Aim of this series: the biaxial strain in the (11-20) plane giving Al4C3 (R-3m) a band gap of 1.459 eV within 0.020 eV, found from runs with r2SCAN in VASP 6.6.1. The crystal structures had been relaxed with PBE before these calculations. We could run the calculations at 0, +1.2, +2.4 and +3.6 %, and at no other settings.

The series began at 0 %, with a result of 1.686 eV. The result of the first run, made at an end of the range of settings, was too high. That left only the settings on one side. +2.4 % was tried next and gave 1.466 eV. That met the target within the tolerance. The search was closed after two runs.